In this example we had 12 crystals that contain antimony and wanted to find one with a density of 8.13 g/cm³, within 0.10 g/cm³. We calculated the density with PET-OMAD-S+D3(BJ) in UPET 0.3.1, one candidate at a time.

Before starting, we collected the known mean atomic mass of each candidate in a table.

```
candidate           mean atomic mass (u)
SnPbSb2 (R3m)                      142.4
Al2Sb4As3P3 (P3m1)                  71.6
CdSiSbN (P3m1)                      69.1
Bi4Sb4Te6SeS5 (Pm)                 116.4
B2SbP (P-4m2)                       43.6
Al2InSbAs2 (I-4m2)                  73.4
BiSb5Te6Se3 (Cm)                   121.4
GaIn2Sb2As (Imm2)                  103.0
Ga2In4Sb3As3 (C2)                   99.1
SnBiSbSe4 (I-4m2)                  109.3
Bi3SbTe6 (Cm)                      151.4
GaSb (zinc blende)                  95.7
```

Our choice was guided by earlier results for crystals that contain antimony. In those, a higher mean atomic mass had mostly come with a higher density.

1. The search started with Ga2In4Sb3As3. The calculation gave 5.84 g/cm³.
2. We were below the target. Following the rule of thumb, we tried Bi3SbTe6, whose mean atomic mass of 151.4 u is higher. The result was 8.09 g/cm³.

Its result fell within the tolerance of the target, and we ended the search after two runs.